The task is to find the share of N replaced by C that brings the density of states near the Fermi level of ZrN (rock salt) to 0.33 states/eV per atom, within 0.01 states/eV per atom, with PBE calculations in VASP. Runs could be performed at 0, 33.3, 66.7 and 100 % and at no other settings.

The first run, at 33.3 %, gives 0.28 states/eV per atom.

The value falls short of the target, and the way to go is not yet known. A run at 100 % gives 0.16 states/eV per atom.

A straight line through the last two runs reaches the target at about 6 %. The nearest available setting, 0 %, gives 0.33 states/eV per atom.

The result meets the target of 0.33 states/eV per atom within the tolerance, so the search stops here.